## The minimum direct gap across crystals of space group Cm and the search for a chosen value

Which of 12 crystals of space group Cm reaches a minimum direct gap of 3.1 eV, within 0.1 eV? To answer this, the minimum direct gap is calculated with LAK in VASP 6.6.1, one candidate after another. For each of the candidates, the formation energy is known from previous calculations, as summarised in the table that follows.

| candidate | formation energy (eV/atom) |
|---|---|
| ScAl3N4 | -1.5874 |
| ScAlN2 | -1.5939 |
| Ga3AlN4 | -0.9198 |
| AlIn3B2N6 | -0.3038 |
| Al4As3P | -0.6136 |
| Al2GaInN4 | -0.9283 |
| YScIn2N4 | -0.9502 |
| In4As3P | -0.4457 |
| Lu2NbAlO7 | -3.4633 |
| Mg2Cd2TeSe3 | -1.0286 |
| Si3Ge5 | 0.0472 |
| AlGa3B2N6 | -0.7336 |

For crystals of space group Cm, earlier results indicate that a higher formation energy mostly comes with a smaller minimum direct gap. This relation is used to direct the search.

1. Starting with ScAl3N4, the calculation gives a minimum direct gap of 4.4 eV.
2. Since this is too high, a crystal with a higher formation energy is taken next: Al4As3P, with a formation energy of -0.6136 eV/atom, which gives 2.5 eV.
3. A linear estimate based on the last two results suggests a formation energy of about -0.9211 eV/atom. Of the remaining crystals, Ga3AlN4 (-0.9198 eV/atom) lies nearest to this, and its result is 3.1 eV.

It follows that this is the crystal being looked for, found after three runs.